Memo: biaxial strain in the (10-10) plane needed to reach a target mean nearest-neighbour distance for ZnSiN2 (P3m1)

Target: a mean nearest-neighbour distance of 1.7764 Å for ZnSiN2 (P3m1), within 0.0020 Å. The setting varied is biaxial strain in the (10-10) plane, and the mean nearest-neighbour distance is calculated with PBE+D3(BJ) using CP2K. Runs are available only at -1, 0, +1 and +2 %.

Run 1 was made at +2 % and gave 1.7871 Å. So far the value is too high, and stretching a crystal usually moves its atoms apart. On that basis +1 % is next. Outcome: 1.7843 Å.

On a linear estimate the target lies at about -1.8 %. Running at the nearest available setting, -1 %, yields 1.7734 Å. Drawing a straight line through the last two results puts the target near -0.4 %. At 0 %, the nearest setting available, the result is 1.7815 Å. No available setting meets the target. Neighbours -1 % and 0 % bracket 1.7764 Å, yet both miss the tolerance. Closest: -1 %, at 1.7734 Å. Linear interpolation puts the target at about -0.6 %.

For reference, the runs are tabulated here in the sequence in which they were carried out.

| strain (%) | mean nearest-neighbour distance (Å) |
|---|---|
| 2 | 1.7871 |
| 1 | 1.7843 |
| -1 | 1.7734 |
| 0 | 1.7815 |